Looking for the share of Ba replaced by Pb that gives BaTe (rock salt) a transverse speed of sound of 1.73 km/s (within 0.01 km/s). Using PET-OMAD-S in UPET 0.3.1. The available settings are 0, 25, 75 and 100 %. Nothing in between can be run.

First calculation at 75 % gives 1.56 km/s.

Too low. One run does not show which way to go. Second run at 0 %: 1.73 km/s. This meets the target of 1.73 km/s. Done after two runs.